### YIn3N4 (Cmmm): the biaxial strain in the (100) plane required for a given strain normal to the plane

The biaxial strain in the (100) plane at which the strain normal to the plane of YIn3N4 (Cmmm) reaches 1.01 %, within 0.10 %, was determined by calculations with PBE in VASP. Only -1.5, -0.75, +0.75 and +1.5 % are available as settings for these runs.

A value of -0.94 % was obtained from the first run, at +1.5 %. Because the result so far was too low and a crystal that is stretched in a plane usually gets thinner across it, -0.75 % was chosen next. It gave 0.51 %.

The last two runs, joined by a straight line, reach the target at about -1.53 %. The run at -1.5 %, the nearest available setting, gave 1.05 %. The tolerance is met by this value, so the search was concluded.